## A search among crystals of three elements for a crystal with a given mean nearest-neighbour distance

Which of 10 crystals of three elements has a mean nearest-neighbour distance of 2.4159 Å, within 0.0300 Å? We answer this by calculating one candidate at a time with PET-OMat-S in UPET.

The table below lists the mean atomic mass of each candidate, which is already known.

| candidate | structure | mean atomic mass (u) |
|---|---|---|
| SrPbP | P-6m2 | 109 |
| ZrPdTe4 | P-3m1 | 118 |
| Al2CuAg | Cm | 56 |
| Ru3MoGe4 | R3 | 86 |
| IrRuSi4 | P4/mmm | 68 |
| Mg3SbAs | Cmme | 54 |
| Ga2In3Pt3 | Pmm2 | 134 |
| NaFeO2 | R-3m | 28 |
| MnNi2Ge2 | Cmcm | 64 |
| Zr2Si3C5 | P3m1 | 33 |

Previous results for crystals of three elements suggest a rule we can use here: a higher mean atomic mass mostly comes with a larger mean nearest-neighbour distance. We pick candidates accordingly.

Run 1: IrRuSi4, which gives 2.4648 Å. The value exceeds the target. A candidate with a lower mean atomic mass is MnNi2Ge2 (64 u), and its result is 2.4021 Å. The search is complete: this is the crystal we were after, found after two runs.